Calculations with PET-OMat-S in UPET 0.3.1 are used to determine the pressure at which Al7GaP4N4 (Pm) attains a density of 2.984 g/cm³, to within 0.008 g/cm³. At our disposal are runs at the settings 0, 2, 4 and 6 GPa and at no others, and it is within this set that the answer has to be found.

The search opens with a run at 4 GPa, which gives 3.089 g/cm³. It is known that pressure raises the density. With the current value too high, this fixes the side on which the search must continue, and the run with 0 GPa returned 2.986 g/cm³. That is close enough to 2.984 g/cm³, so no further run is needed.